### Finding the share of C replaced by Ge that gives SiC (zinc blende) the wanted volume per atom

The goal is a volume per atom of 21.00 Å³ for SiC (zinc blende), within 0.50 Å³. We change the share of C replaced by Ge and calculate the volume per atom with PET-OMAD-S, using UPET. Only the settings 0, 25, 50, 75 and 100 % can be used for the runs.

We start at 50 %. The result is 14.97 Å³.
Too low. With only one run, the direction is unknown. So we try 25 % next and get 12.65 Å³.
That was the wrong direction. The next run is at 75 %, on the other side. It gives 17.90 Å³.
The last step went the right way, but not far enough. We go further, to 100 %. This gives 21.20 Å³.
That meets the target of 21.00 Å³. No more runs are needed.
By interpolation between the runs, the value 21.00 Å³ lies at about 98.5 %.

For reference, the table below lists the runs in the order in which they were carried out.

```
share replaced (%),volume per atom (Å³)
50,14.97
25,12.65
75,17.90
100,21.20
```